One candidate at a time, HSE06@PBE calculations in GPAW give the ionisation energy of 10 sheets that contain lead, until one reaches 6.570 eV within 0.100 eV. The crystal structures were relaxed beforehand with a different method, rev-vdW-DF2.

The table below collects the band gap of all candidates, as obtained in earlier calculations.

```
candidate                              form  band gap (eV)
Pb3SO6                         single layer          3.740
Sn2PbO3                            2 layers          2.116
PbCl2                          single layer          4.055
GePbS3                             2 layers          2.714
PbBrF                              2 layers          3.704
PbSe                               4 layers          1.355
PbBr2      turned 180°, Br over a deeper Br          3.526
PbSeO3                         single layer          4.867
SnPbBr4                            2 layers          2.965
PbI2                               3 layers          2.976
```

The choice of candidate follows a trend from earlier results for sheets that contain lead: where the band gap is larger, the ionisation energy is mostly higher as well.

First calculated is PbSe. Its ionisation energy comes out as 4.754 eV. The result lies below the target. Next is PbI2, whose band gap of 2.976 eV is larger, and the calculation gives 6.582 eV. With this value inside the tolerance, the crystal is the one sought, and the workflow finishes after two runs.